# Search among crystals that contain chlorine for a target minimum direct gap

Among 14 crystals that contain chlorine, a crystal with a minimum direct gap of 6.899 eV, within 0.100 eV, is sought. Each minimum direct gap comes from an HSE06@PBE calculation in GPAW, done one candidate after another. PBE+D3(BJ) was used beforehand to relax the crystal structures. For every candidate, the mean atomic mass is known in advance:

```
candidate   structure  mean atomic mass (u)
BiSbI3Cl3          P3                102.22
SbAsI3Cl3          P3                 85.47
ZrHfBr4Cl4         P2                 73.11
MgCl2       CdI2 type                 31.74
ZrSnN2Cl2        C2/m                 51.47
Bi2BrClO2      P2_1/m                 94.22
CdHgCl4          C2/m                 75.80
Cd2I3Cl          R-3m                106.83
InAgCl4          C2/m                 60.75
LuYCl6             C2                 59.57
CdHg3Cl8        P-42m                 83.15
Sb2AsI2Cl      Pmc2_1                101.28
ZnCl2            R-3m                 45.43
ZnCd2Cl6        P-3m1                 55.88
```

Earlier results for crystals that contain chlorine show that those with a higher mean atomic mass mostly have a smaller minimum direct gap, and this guides the choice.

The first candidate is BiSbI3Cl3, with a minimum direct gap of 2.877 eV.

Too low. Next comes ZnCl2, whose mean atomic mass is lower at 45.43 u, and it gives 5.789 eV.

Since the result is too low, MgCl2 is chosen for its lower mean atomic mass (31.74 u). It gives 6.944 eV.

This is within the tolerance of the target, so this crystal is the one sought.